Locating a target bulk modulus among crystals of four elements

The search concerns 9 crystals of four elements, of which one with a bulk modulus of 64.13 GPa (within 7.00 GPa) is wanted. Each bulk modulus is calculated separately with PET-MAD-S 1.6 in UPET. The mean nearest-neighbour distance of each candidate is known from earlier calculations and is listed below.

```
candidate            mean nearest-neighbour distance (Å)
ZnGaAuSe3 (Cm)                                      2.43
Cs2Pb2Br3Cl3 (Pmmm)                                 3.12
Mg2Hg4Te3S3 (P3m1)                                  2.64
Li2MoGeS6 (R-3)                                     2.39
Ca12AsP3N4 (Pm)                                     2.51
Al2Ga4As3P3 (P1)                                    2.39
Zr2VCN2 (P3m1)                                      2.20
ZrV5CN5 (P3m1)                                      2.06
Si4Ge2SnC3 (R3m)                                    2.02
```

Earlier results for crystals of four elements indicate that a larger mean nearest-neighbour distance mostly comes with a lower bulk modulus, and the candidates are chosen with this in mind.

Mg2Hg4Te3S3 is calculated first and yields 45.97 GPa. This is too low, so a crystal with a smaller mean nearest-neighbour distance is taken next: Ca12AsP3N4, with 2.51 Å. It gives 63.85 GPa. This crystal matches the target of 64.13 GPa, and the search is stopped.